## Which of the crystals that contain zirconium has the c-axis Drude plasma energy we need

This search covers 8 crystals that contain zirconium and looks for a c-axis Drude plasma energy of 2.2 eV within 0.1 eV, using r2SCAN as implemented in the unnamed code for one candidate after another.

The table below lists the volume per atom of each candidate, taken from earlier calculations.

| candidate | structure | volume per atom (Å³) |
|---|---|---|
| ZrTi | P-6m2 | 20.366 |
| ZrHfC2 | R-3m | 12.779 |
| Zr2TiN3 | P-3m1 | 11.214 |
| Zr2TaC3 | P-3m1 | 12.338 |
| ZrHf2C3 | P-3m1 | 12.683 |
| ZrAg | P4/nmm | 20.008 |
| Zr3C2 | R-3m | 15.726 |
| ZrTiC2 | P4/mmm | 11.717 |

Earlier results tell us that for crystals that contain zirconium, the c-axis Drude plasma energy is mostly lower when the volume per atom is larger. That guides the choice here. We begin with ZrHf2C3 and obtain 3.5 eV. The result is above the target. We move to a larger volume per atom and pick Zr3C2 (15.726 Å³), which gives 2.4 eV. To bring the value down we choose a larger volume per atom: ZrAg has 20.008 Å³ and gives 4.2 eV. With ZrAg we went further from the target instead of closer. The volume per atom clearly does not decide everything, but we continue. To bring the value down we choose a larger volume per atom: ZrTi has 20.366 Å³ and gives 2.3 eV. This is within the tolerance, so the search ends with this crystal after four runs.